This search asks at which share of Si replaced by Ge the band gap of SiO2 (P4_12_12) reaches 4.27 eV, within 0.10 eV. PBE+D3 calculations in CP2K answer it. All structures use geometries that PBE relaxed beforehand. A run is possible at 0, 25, 50, 75 and 100 %, and at no setting in between or beyond.

The first run, at 0 %, gives 5.50 eV. A value that is too high at the outermost setting leaves only one direction open. The search therefore tries 50 % next and obtains 4.24 eV. That matches the target of 4.27 eV within the tolerance, and the search ends after two runs. Between the runs, interpolation reaches exactly 4.27 eV at roughly 48.8 %.